**Searching among crystals of space group I-4m2 for a chosen formation energy**

Among 12 crystals of space group I-4m2, we look for one with a formation energy of -1.38 eV/atom, within 0.10 eV/atom. The formation energy is calculated for one candidate at a time with PBEsol in VASP. Here is the mean nearest-neighbour distance for each candidate, as found in earlier calculations.

```
candidate	mean nearest-neighbour distance (Å)
InSb	3.031
Li2FeCuO4	1.945
AlCuAg2	2.726
TaNbB2O8	1.566
Ga3In2As4P	2.487
SnSb	3.076
Hf3W2C5	2.072
ZrTiO4	1.980
Cd7Se2S5	2.545
AlIn2AsN2	2.149
In5Sb2As3	2.701
MgScTe2I	2.822
```

Earlier results for crystals of space group I-4m2 show that those with a larger mean nearest-neighbour distance mostly have a higher formation energy as well. This trend guides the choice among the candidates. The calculation for In5Sb2As3, the first candidate, gives -0.13 eV/atom. This is too high, so the next candidate should have a smaller mean nearest-neighbour distance: AlIn2AsN2, with 2.149 Å. It gives -0.28 eV/atom. Too high, so we move to a smaller mean nearest-neighbour distance. The choice is TaNbB2O8, whose mean nearest-neighbour distance is 1.566 Å, and its result is -2.77 eV/atom. A straight line through the last two results puts the target at a mean nearest-neighbour distance of about 1.891 Å. Of the candidates left, Li2FeCuO4 comes nearest (1.945 Å), and it gives -1.42 eV/atom. With this, the target of -1.38 eV/atom is met within the tolerance, and the search among the crystals is over.